The thickness of a film with (110) faces at which the mean nearest-neighbour distance of SnAs (rock salt) attains 2.73 Å, to within 0.01 Å, is to be determined. For this purpose, calculations are carried out with PBEsol using VASP 6.6.1. The settings open to calculation are restricted to 4, 8.1, 12.1 and 16.2 Å.

A value of 2.70 Å results from the first run, at 4 Å.

The first run was made at the outermost setting available, and the value it gave lies below the target. Only settings on one side therefore remain, and the next run is made at 8.1 Å, which gives 2.72 Å.

With this result the target of 2.73 Å is reached within the tolerance, and the search is ended.